This section searches 15 crystals of four elements for one with a Young's modulus of 170.46 GPa within 10.00 GPa. Each candidate's Young's modulus is calculated in turn with PET-OMAD-S, using UPET.

Earlier calculations give the following values of formation energy for the candidates.

```
candidate,formation energy (eV/atom)
Sc3GaIn3N7 (R3m),-0.827
Al3AsPN (Imm2),-0.574
Hf2NbC2N (I4mm),-1.234
Zn2Cd2Te3S (Cm),-0.432
YGa4InN6 (Cm),-0.597
Sn6Te3Se2S (C2/m),-0.364
Al5Ga2As6P (Cm),-0.413
Ga5SbAs2P2 (I-4m2),-0.281
ZnCd3Te3Se (R3m),-0.420
HfTi2Mo3N6 (P3m1),-1.108
Al7SbAs5P (R3m),-0.385
CsSnI2Cl (Pmmm),-1.183
CsRb3Pd2C4 (Cm),0.075
Zr8Te3SeN8 (Imm2),-1.621
Al3Ga2In2Sb7 (I-4m2),-0.099
```

Previous results show a tendency, within crystals of four elements, for a higher formation energy to go with a lower Young's modulus. This informs the order in which candidates are examined.

Starting with Ga5SbAs2P2 gives a Young's modulus of 92.72 GPa.

Since the result is below the target, Al3AsPN is chosen next for its lower formation energy of -0.574 eV/atom. Its result is 123.48 GPa.

Drawing a straight line through the two latest results gives a formation energy of about -1.022 eV/atom. HfTi2Mo3N6, with -1.108 eV/atom, is the nearest of those remaining and gives 437.49 GPa.

A straight line through the two most recent results gives an estimated formation energy of -0.654 eV/atom for the target. YGa4InN6, whose formation energy of -0.597 eV/atom is the nearest available, gives 166.69 GPa.

This meets the target of 170.46 GPa to within tolerance, and the search among the crystals ends.